## Screening crystals that contain bismuth for a target effective electron mass

The search looked for an effective electron mass of 0.245 mₑ, within 0.020 mₑ, among 9 crystals that contain bismuth. Each candidate was calculated in turn in VASP at the r2SCAN+D3(BJ) level.

The following table lists the band gap of every candidate, as obtained in earlier calculations.

```
candidate	structure	band gap (eV)
Bi2SeSCl2	Pmc2_1	2.15
BiSbTe2S	R3m	0.35
BiSbS4	Cm	1.27
BiBr3	P2_1/c	3.08
AgBiP2Se6	R-3	1.67
CuBiSCl2	Cmcm	0.80
Bi6Te7Se2	C2/m	0.75
BiSb3Te2Se4	Pm	0.59
Bi6Te3SeS5	Cm	1.41
```

Earlier results for crystals that contain bismuth showed that those with a larger band gap mostly had a larger effective electron mass, and this guided the choice of candidates.

Bi6Te3SeS5 was calculated first. Its effective electron mass was 0.204 mₑ. To raise the value, Bi2SeSCl2 was calculated next, its band gap being 2.15 eV and thus larger. The result was 0.586 mₑ. Taking a linear estimate through the two latest results, the target corresponded to a band gap of about 1.49 eV. AgBiP2Se6 came nearest with 1.67 eV and gave 0.254 mₑ. AgBiP2Se6 met the target with 0.254 mₑ, after three runs.